Runs with PET-OMat-S in UPET are used to find the biaxial strain in the (001) plane at which Si4GeSn (Imm2) reaches a mean nearest-neighbour distance of 2.4341 Å. A deviation of up to 0.0010 Å is accepted. The settings available for runs are -2.25, -1.5, -0.75 and 0 %, and no others.

The search begins with a run at -2.25 %, which gives 2.4193 Å. The current value is too low. The next setting follows from physics, because stretching a crystal usually moves its atoms apart. We choose -1.5 %. It yields 2.4270 Å. By a linear estimate, the target lies at about -0.81 %. The next run is at -0.75 %, the nearest available setting. It yields 2.4347 Å. This result meets the target. The search stops after three runs.

The table below lists all runs in the order they were made.

```
strain (%)  mean nearest-neighbour distance (Å)
-2.25                                    2.4193
-1.5                                     2.4270
-0.75                                    2.4347
```